A search by minimum direct gap among crystals that contain indium

Question: which of 9 crystals that contain indium has a minimum direct gap of 0.98 eV, within 0.08 eV? The minimum direct gap is calculated with PBE in CP2K, one candidate at a time. A relaxation with PBEsol preceded these calculations. The mean atomic mass of each candidate is already known:

| candidate | mean atomic mass (u) |
|---|---|
| AlIn5N6 (Cm) | 57.1 |
| In5As2P3 (Imm2) | 81.7 |
| GaIn3N4 (C2/m) | 58.8 |
| Sc3InO6 (Cm) | 34.6 |
| Y2ScInN4 (Cm) | 49.2 |
| BaAlInO4 (R3m) | 49.0 |
| ZnIn4CdO8 (F-43m) | 54.6 |
| Al2In3P5 (Imm2) | 55.3 |
| InCo3SnS2 (R-3m) | 67.8 |

The choice rests on earlier results for crystals that contain indium. In these, the minimum direct gap mostly falls as the mean atomic mass rises.

For In5As2P3, the first candidate, the calculation gives 0.16 eV. Too low. Next comes a crystal with a lower mean atomic mass, GaIn3N4 (58.8 u). Result: 0.98 eV. This is the crystal that was sought.